### Identification of a crystal with a given Debye temperature among crystals that contain tantalum

The question addressed was which of 10 crystals that contain tantalum attains a Debye temperature of 293.7 K, within 10.0 K. The Debye temperature was calculated successively for single candidates, using LDA with SIESTA 5.4.2. The mean atomic mass was available for every candidate in advance and is tabulated below.

| candidate | mean atomic mass (u) |
|---|---|
| HfTaSi2 (P4/mmm) | 104 |
| NaTaO2 (P6_3/mmc) | 59 |
| LiTaNbAgO6 (R3) | 48 |
| TaW (Cmmm) | 182 |
| TaCo6W (P-6m2) | 90 |
| LiTaO3 (cubic perovskite) | 47 |
| ZrTaC2 (P4/mmm) | 74 |
| HfTaGe2 (P4/mmm) | 126 |
| TaNbC2 (P4/mmm) | 74 |
| TaC (rock salt) | 96 |

Among crystals that contain tantalum, a higher mean atomic mass has mostly been found together with a lower Debye temperature in earlier results. The choice of the next candidate is guided by this.

1. TaNbC2 was calculated first, yielding a Debye temperature of 701.3 K.
2. The value exceeds the target. Accordingly, TaW, whose mean atomic mass is higher at 182 u, was calculated next and yielded 293.8 K.

The target of 293.7 K is thus met within the tolerance, and the search is concluded after two runs.